To determine the biaxial strain in the (100) plane that gives B3As2P (Imm2) a band gap of 1.14 eV (within 0.01 eV), I performed calculations with rev-vdW-DF2 in CP2K. Calculations are available only at the following settings: 0, +0.8, +1.6 and +2.4 %.

The first run, at 0 %, gives 1.20 eV.

I began at one end of the range of settings, and the result there was too high. All remaining candidates lie on the opposite side, so the second run uses +0.8 %. It gives 1.14 eV. The result falls within the tolerance, and two runs were enough to reach it.